The aim was a c-axis phonon-limited resistivity at 300 K of 10.8 μΩ cm for MoSi2 (I4/mmm), with a tolerance of 0.1 μΩ cm, reached by varying the biaxial strain in the (001) plane. All runs were done in the unnamed plane-wave code at the PBEsol level. Runs were available for -2.4, -1.2, 0, +1.2 and +2.4 %, and only for these.

A first run was made at 0 %. It gave 11.5 μΩ cm. The value was above the target. With one run only the direction was unknown, so +1.2 % was tried next, giving 11.8 μΩ cm. Taking a straight line through the previous two runs, the target lay at about -2.8 %. -2.4 % was the nearest setting available and gave 10.8 μΩ cm. With this the target of 10.8 μΩ cm was met within the tolerance, and the search stopped.